The question considered here is at which share of Hf replaced by Zr the volume per atom of HfO2 (P4_2/nmc) reaches 11.16 Å³, to within 0.01 Å³. It is answered by calculations with PET-MAD-S 1.6 in UPET. The available settings are restricted to 0, 25, 50, 75 and 100 %, and no intermediate values can be computed.

At 100 %, the starting point, the result is 11.31 Å³. The first run used a setting at one end of the available range, and its result was too high. Only settings on one side therefore remain, and the next run uses 50 %, which gives 11.21 Å³. According to a straight line through the last two points, the target lies at about 25 %. Of the available settings, 25 % is nearest. It yields 11.16 Å³. It agrees with the target of 11.16 Å³ within the tolerance, which concludes the search.